For ScTiN2 (P4/mmm), I searched for the pressure that sets its volume per atom to 10.07 Å³, within 0.03 Å³, using PET-OMat-S in UPET. The settings available to me were limited to 0, 5, 10 and 15 GPa.

I began with 0 GPa, which gives 10.48 Å³. So far the value was too high. It is well established that pressure lowers the volume per atom, so the next setting to try was 5 GPa, and it gave 10.26 Å³. Fitting a straight line to the last two runs points to about 9.3 GPa. The nearest setting, 10 GPa, gives 10.06 Å³. That result lies within the tolerance, so three runs were all it took.

The table below lists every run I have just described, in the order in which I carried them out.

| pressure (GPa) | volume per atom (Å³) |
|---|---|
| 0 | 10.48 |
| 5 | 10.26 |
| 10 | 10.06 |